## The maximum atomic spin moment of films that contain palladium: locating a match

The task: find, among 8 films that contain palladium, a crystal whose maximum atomic spin moment equals 2.673 μB to within 0.090 μB. LDA calculations in FLEUR handle one candidate at a time. All structures were relaxed with PBEsol before these calculations. From earlier calculations we already know the density of states near the Fermi level of every candidate. The table collects these values.

| candidate | crystal structure | film | DOS within 0.2 eV of the Fermi level (states/eV per atom) |
|---|---|---|---|
| Fe3NiPd(001) | – | 13 Å, Pd at the surface | 1.0 |
| CoPd(100) | – | 8 Å, Pd at the surface | 1.1 |
| FePd(11-20) | R-3m | 8.0 Å | 0.9 |
| Co3Pd2Ir(100) | – | 8 Å, Ir at the surface | 1.4 |
| NiPdPt3(100) | – | 8 Å, Ni at the surface | 1.9 |
| Ni4PdPt(110) | – | 8 Å, Pd at the surface | 1.8 |
| Fe2PdPt(110) | Pmmm | 8.7 Å | 1.0 |
| Co5Pd2(110) | – | 9 Å, Pd at the surface | 1.2 |

Earlier results for films that contain palladium show that those with a higher density of states near the Fermi level mostly have a smaller maximum atomic spin moment. We use this to guide the choice. The first candidate is FePd(11-20), and its maximum atomic spin moment comes out as 2.957 μB. We need a higher density of states near the Fermi level and take Fe3NiPd(001), with 1.0 states/eV per atom. It returns 2.657 μB. The result satisfies the target 2.673 μB, so the search ends here. It takes two runs.